### Search of crystals of two elements for a given longitudinal speed of sound

PET-MAD-S 1.6 calculations in UPET, one candidate at a time, seek a longitudinal speed of sound of 5.84 km/s (within 0.20 km/s) among 13 crystals of two elements. Earlier calculations give the following values of volume per atom for the candidates:

| candidate | structure | volume per atom (Å³) |
|---|---|---|
| NbGe2 | I4/mmm | 16.2 |
| Zn2C | Pnnm | 12.4 |
| TeO3 | R-3c | 11.6 |
| Ag3Pd | Cu3Au type | 16.7 |
| TaNb7 | I4/mmm | 18.2 |
| TiRu | CsCl type | 14.5 |
| NaPb3 | Cu3Au type | 29.4 |
| Bi7As | R3m | 35.1 |
| Hf2W | Cmmm | 19.7 |
| OsO3 | ReO3 type | 13.0 |
| GaSb | zinc blende | 28.9 |
| W5Se8 | C2/m | 19.8 |
| ScN | rock salt | 11.2 |

Earlier results for crystals of two elements show that a larger volume per atom mostly goes with a lower longitudinal speed of sound. This guides the choice among the candidates.

First candidate: Hf2W, giving 3.23 km/s.

Since the value is too low, the search moves to a smaller volume per atom: TeO3 (11.6 Å³), giving 6.39 km/s.

By a straight line through the last two results, the target lies at a volume per atom of about 13.0 Å³. OsO3 (13.0 Å³) is nearest and yields 7.35 km/s.

Contrary to the rule of thumb, the value for OsO3 departs from the target. Other factors than volume per atom matter, and the search goes on. To bring the value down, TaNb7 with a larger volume per atom (18.2 Å³) is calculated next: 3.65 km/s.

A linear estimate from the last two results places the target near a volume per atom of 15.1 Å³. The closest remaining candidate is TiRu, at 14.5 Å³, giving 5.98 km/s.

The result is within the tolerance, and this crystal is the one sought.